The task is to find, among 12 crystals of space group P4/mmm, a crystal whose volume per atom is 16.23 Å³ within 0.20 Å³. Each candidate is computed in turn with PW91 in SIESTA. Already available for each candidate is its mean atomic mass, as listed here.

```
candidate  mean atomic mass (u)
Sr2TiPbO6                 52.63
PtRh                     149.00
TiAl                      37.42
TaMo5                    110.12
LuGaIn2                  118.58
TiCu9Pt2                  84.16
TaVC2                     63.98
Sr2ZrNbO6                 45.54
Ba2HfReO6                 73.54
ScInN2                    46.95
NaScNb2O6                 34.98
AuPt                     196.03
```

Here we rely on earlier results for crystals of space group P4/mmm, in which a higher mean atomic mass mostly goes together with a larger volume per atom.

1. A first calculation on Sr2ZrNbO6 returns 14.01 Å³.
2. As the value falls short of the target, the next candidate should have a higher mean atomic mass. This is Ba2HfReO6, at 73.54 u, which gives 14.04 Å³.
3. Too low, then. Next is TaMo5, whose mean atomic mass of 110.12 u is higher, and it yields 16.23 Å³.

That result matches the target of 16.23 Å³, and the search stops after three runs.